This search asks which of 12 crystals that contain indium reaches a band gap of 2.2 eV, within 0.1 eV. We use HSE06 in VASP and calculate one candidate at a time. Before these calculations, the structures had been relaxed with another method, PBEsol. For each candidate we already know the mean atomic mass, as the following table shows.

| candidate | mean atomic mass (u) |
|---|---|
| GdInO3 (P-3m1) | 64.0 |
| GaInBi2 (P-4m2) | 150.6 |
| YSc4AlIn2N8 (Pm) | 39.8 |
| AlInCu2O4 (C2/m) | 41.6 |
| AlIn2N3 (P3m1) | 49.8 |
| Lu3InN4 (C2/m) | 87.0 |
| Sc2InN3 (I-4m2) | 41.1 |
| Ga3InN4 (P-43m) | 47.5 |
| InSbTe2S (Cm) | 104.8 |
| LiLu4InS8 (F-43m) | 77.0 |
| InAsS2 (P-6m2) | 63.5 |
| ScInN2 (P2/m) | 46.9 |

Earlier results for crystals that contain indium show that those with a higher mean atomic mass mostly have a smaller band gap. We used this to guide our choice of candidates.

First we calculate Sc2InN3, which gives 3.0 eV. That is too high. The next candidate should have a higher mean atomic mass, so we choose GdInO3, with 64.0 u, and obtain 2.8 eV. We need to bring the value down, so the next crystal should have a higher mean atomic mass. We pick Lu3InN4 (87.0 u) and get 2.2 eV. This is the crystal we were looking for, so the search ends here after three runs.